## Setting the volume per atom of TiAl2CoNi2 (Amm2) through the choice of pressure

The aim is the pressure that brings the volume per atom of TiAl2CoNi2 (Amm2) to 11.828 Å³, within 0.040 Å³. Calculations with r2SCAN in VASP answer this. The accessible settings are limited to 0, 4, 8 and 12 GPa.

Starting at 0 GPa, the result is 12.332 Å³. As pressure lowers the volume per atom and the result so far is too high, the search moves to 4 GPa, giving 12.059 Å³. A straight line through the last two runs reaches the target at about 7.4 GPa. The nearest available setting, 8 GPa, gives 11.815 Å³. This meets the target within tolerance, which ends the search.